## Searching among crystals of three elements for a crystal with a set mean nearest-neighbour distance

Which of 10 crystals of three elements has a mean nearest-neighbour distance of 2.04 Å, within 0.02 Å? I calculate the mean nearest-neighbour distance with MACE-MPA-0 in MACE 0.3.16, one candidate at a time. The candidates and their known mean atomic mass are as follows.

```
candidate          mean atomic mass (u)
Zr3VO8 (Pm-3m)                    37.72
Mn2Co2N (Cmmm)                    48.35
HfCd2O4 (Pbam)                    66.76
Ni3Ag2Sn2 (Cm)                    89.89
HfNi2Si2 (I4/mmm)                 70.41
TiAl2Ru3 (P4/mmm)                 67.51
Fe3Mo3N (Fd-3m)                   67.06
Ba2BiSb2 (Immm)                  145.43
LaNi4Cu (P-6m2)                   72.87
CdCuS2 (P-4m2)                    60.02
```

Earlier results for crystals of three elements show that those with a higher mean atomic mass mostly have a larger mean nearest-neighbour distance. I use this to choose the next candidate. For TiAl2Ru3, the first candidate, the mean nearest-neighbour distance comes out as 2.62 Å. Too high, so I move to a lower mean atomic mass and pick Mn2Co2N (48.35 u). The result is 1.89 Å. Linear estimate from the last two runs: a mean atomic mass of about 52.29 u. Of those left, CdCuS2 (60.02 u) is nearest and gives 2.36 Å. No untried candidate has a mean atomic mass in the window from 48.35 u to 60.02 u, which is where the results and the search rule point. I therefore end the search after three runs. The nearest value came from Mn2Co2N: 1.89 Å.